## Which of the films that contain platinum has the wanted density of states near the Fermi level

Which of 11 films that contain platinum has a density of states near the Fermi level of 0.54 states/eV per atom, to within 0.03 states/eV per atom? The density of states near the Fermi level is calculated with PBE in SIESTA, one candidate at a time.

Values of mean nearest-neighbour distance for the candidates come from earlier calculations and are given below.

| candidate | crystal structure | film | mean nearest-neighbour distance (Å) |
|---|---|---|---|
| Zr4Zn2PdPt(110) | – | 10 Å, Pt at the surface | 2.8280 |
| ScTaZnPt(110) | – | 9 Å, Ta at the surface | 2.6732 |
| Ti2ZnPt(110) | P4mm | 9.1 Å | 2.6374 |
| VPt3(100) | I4/mmm | 3.8 Å | 2.5638 |
| Pt3Ge(010) | C2/m | 7.8 Å | 2.5123 |
| Ni2PtIrSi4(010) | – | 12 Å, Ir at the surface | 2.3282 |
| Pt2Mo(001) | – | 12 Å, Pt at the surface | 2.7347 |
| AlCo3Pt2(110) | – | 11 Å, Al at the surface | 2.5949 |
| Ni2Pt4Mo3(001) | – | 12 Å, Ni at the surface | 2.6345 |
| Ni4PtSi2Ge(100) | – | 9 Å, Pt at the surface | 2.3533 |
| Ga2Pt2Ge(0001) | – | 10 Å, Ge at the surface | 2.6196 |

Among films that contain platinum, a larger mean nearest-neighbour distance has mostly gone with a higher density of states near the Fermi level in earlier results. The search uses this as a guide, within films that contain platinum. The search starts with Pt3Ge(010), whose density of states near the Fermi level comes out at 0.73 states/eV per atom. Too high. The next candidate should have a smaller mean nearest-neighbour distance, so Ni4PtSi2Ge(100) (2.3533 Å) is tried. It gives 0.54 states/eV per atom. This is the crystal in question, and the search ends.